**A screen of crystals of three elements by band gap**

We look for a crystal with a band gap of 2.8 eV, allowing 0.2 eV, among 10 crystals of three elements. One candidate at a time is calculated with GLLB-SC in GPAW. All structures were first relaxed with PBE. Only then were the listed properties calculated, with a different method. The mean atomic mass of each candidate is already known and is listed in the table below.

```
candidate  structure  mean atomic mass (u)
ZnCO3           R-3c                  25.1
Al2GaP3           Cc                  36.1
Mg2AsI           R3m                  62.6
AlInP2         P-4m2                  50.9
ZrSi2N4           Pm                  29.1
Ba3BiN      P6_3/mmc                 127.0
ZrTiO4            Pc                  33.8
Si8GeC            P1                  30.9
MgZnO2        P4/mmm                  30.4
GaInN2        Pmn2_1                  53.1
```

To choose among the candidates, we use what earlier results for crystals of three elements show: a higher mean atomic mass mostly comes with a smaller band gap.

1. We begin with MgZnO2. Its band gap comes out as 3.1 eV.
2. The value is too high. A higher mean atomic mass should help, so Al2GaP3 (36.1 u) is next. Its result is 2.8 eV.

With this result the search is complete, and this is the crystal that was looked for.